### Finding the thickness of a film with (11-20) faces that gives Ni2PtSi4 (R-3m) a chosen work function

We want to find the thickness of a film with (11-20) faces at which Ni2PtSi4 (R-3m) has a work function of 5.189 eV, with a tolerance of 0.007 eV. To do this, we run SCAN+rVV10 calculations in VASP at several settings. Keep in mind that a different method, r2SCAN, was used to relax the crystal structures before these calculations were done. Keep in mind that the search is limited to the settings 3.7, 5.5, 7.3 and 9.2 Å, because runs can only be carried out at these.

We begin at 9.2 Å and obtain 5.042 eV. With the starting setting at one extreme and its result too low, the remaining options all lay in one direction. Following that direction, 5.5 Å was run next and gave 5.075 eV. We moved in the right direction but stopped short of the target. Going on to 3.7 Å gives 5.186 eV. This meets the target: at 3.7 Å, the value is 5.186 eV. The search took three runs.